Searching crystals of space group C2/m for a given maximum zone-centre phonon frequency without LO shift

We search 14 crystals of space group C2/m for a maximum zone-centre phonon frequency without LO shift of 643 cm⁻¹, within 20 cm⁻¹. The calculations use PET-OMat-S in UPET 0.3.1. One candidate is done at a time. We start from known values. Earlier calculations give the following volume per atom for the candidates:

| candidate | volume per atom (Å³) |
|---|---|
| Fe7Ni | 11.5 |
| TaNb3C4 | 11.4 |
| TiTaAl6 | 15.9 |
| WSi3O8 | 9.0 |
| Co4NiSi10 | 12.8 |
| Ti3Ta2NbC6 | 10.8 |
| NbV2IrO8 | 11.0 |
| Nb6C5N | 11.4 |
| Nb4V2C3N3 | 10.6 |
| Li2FeCoO4 | 8.8 |
| Sn7TeSe6 | 28.5 |
| Li2CoRhO4 | 8.9 |
| Co3IrSi8 | 13.6 |
| ScBiN2 | 14.3 |

Earlier results for crystals of space group C2/m show a trend. Those with a larger volume per atom mostly have a lower maximum zone-centre phonon frequency without LO shift. This guides the choice. First candidate: ScBiN2, giving 518 cm⁻¹. The last result is too low. So a crystal with a smaller volume per atom is next: NbV2IrO8, with 11.0 Å³. It gives 704 cm⁻¹. A straight line through the last two results puts the target at a volume per atom of about 12.1 Å³. Of the candidates left, Fe7Ni comes nearest, at 11.5 Å³. It gives 304 cm⁻¹. Too low. Next comes a crystal with a smaller volume per atom, TaNb3C4 (11.4 Å³). Result: 642 cm⁻¹. The tolerance is met, so this is the crystal we wanted.